Screening crystals that contain arsenic by minimum direct gap

Among 10 crystals that contain arsenic, I looked for one with a minimum direct gap of 1.43 eV, within 0.05 eV, calculating the minimum direct gap with HSE06 in the unnamed code for one candidate at a time. For the structures themselves, I relied on an earlier relaxation with PBEsol.

The table below lists the mean atomic mass of each candidate, which was known beforehand:

```
candidate,structure,mean atomic mass (u)
Ga3AlAs4,R3m,67
AlGa2InAsP3,Cm,56
Al3Ga2InAs2P4,P1,51
Al2AsP,P3m1,40
Al2InAsP2,P3m1,51
Al3SbAsP,Cm,51
Zn2As2O7,C2/m,36
RuAs4,P-1,80
Sr3As2,Immm,83
FeAsS,P2_1/c,54
```

For crystals that contain arsenic, earlier results indicate that the minimum direct gap is mostly smaller where the mean atomic mass is higher. The choice of candidates followed this. The first candidate was AlGa2InAsP3, for which the minimum direct gap came out as 2.27 eV. To bring the value down, the next crystal needed a higher mean atomic mass. I took Ga3AlAs4, with 67 u, and the result was 1.60 eV. Since this exceeds the target, I turned to a crystal with a higher mean atomic mass, namely RuAs4 (80 u), and obtained 1.43 eV. The search can stop here, as this crystal matches the target value, 1.43 eV.